# TiB2 (P6/mmm): setting the maximum zone-centre phonon frequency without LO shift with the biaxial strain in the (0001) plane

We want to find the biaxial strain in the (0001) plane at which TiB2 (P6/mmm) has a maximum zone-centre phonon frequency without LO shift of 824.9 cm⁻¹, give or take 8.0 cm⁻¹. To find it, we run r2SCAN calculations in the unnamed code. The available settings are limited to -1, 0, +1 and +2 %.

The first calculation is done at 0 %. It comes out at 892.0 cm⁻¹.

Since the value is too high and one run shows no direction, we add a run at +2 %. It comes out at 807.2 cm⁻¹.

The results at 0 % and +2 % enclose the target, so +1 % comes next. It yields 848.7 cm⁻¹.

Here the search finds no suitable setting. Neighbours +1 % and +2 % give results on either side of 824.9 cm⁻¹, and both are outside the tolerance. The best we can do is +2 %, at 807.2 cm⁻¹. Interpolating in a straight line between the two results, the target would be reached at about +1.6 %.

Here is a summary of all the runs above, kept in the order in which they were carried out.

```
strain (%)	max. phonon at Γ, no LO shift (cm⁻¹)
0	892.0
2	807.2
1	848.7
```